Candidates: 10 films with (110) faces. Target electron affinity: 3.451 eV, within 0.090 eV. Method: r2SCAN in GPAW 26.7.0, one candidate at a time.

Earlier calculations give the band gap of each candidate:

| candidate | crystal structure | film | band gap (eV) |
|---|---|---|---|
| InSb(110) | zinc blende | 6.9 Å | 0.45 |
| Cs2PtBr6(110) | Fm-3m | 3.8 Å | 2.09 |
| SiO2(110) | rutile | 11.9 Å | 4.93 |
| AlN(110) | zinc blende | 7.8 Å | 2.84 |
| HfSiO4(110) | I4_1/amd | 9.3 Å | 5.11 |
| Na3BrCl2(110) | I4/mmm | 11.4 Å | 5.53 |
| BAs(110) | zinc blende | 6.8 Å | 0.74 |
| ZrHfO4(110) | I4_1/a | 5.4 Å | 3.33 |
| CuInS2(110) | I-42d | 5.8 Å | 1.20 |
| TiCoBi(110) | half-Heusler | 8.4 Å | 0.39 |

The choice is guided by earlier results for films with (110) faces. There, a larger band gap usually means a smaller electron affinity. First up: TiCoBi(110), with a calculated electron affinity of 3.924 eV. That is too high. The next candidate has a larger band gap: CuInS2(110), at 1.20 eV. It gives 4.133 eV. The result for CuInS2(110) moved away from the target. This goes against the rule of thumb. The band gap alone does not decide the outcome. Since the result is too high, Cs2PtBr6(110), whose band gap is larger at 2.09 eV, was calculated next, giving 4.436 eV. Against expectation, Cs2PtBr6(110) moved the result away from the target. The band gap does not explain everything. We continue with SiO2(110), whose band gap is larger at 4.93 eV, because the last result is too high. This yields 3.393 eV. This is the crystal that was looked for. The search took four runs.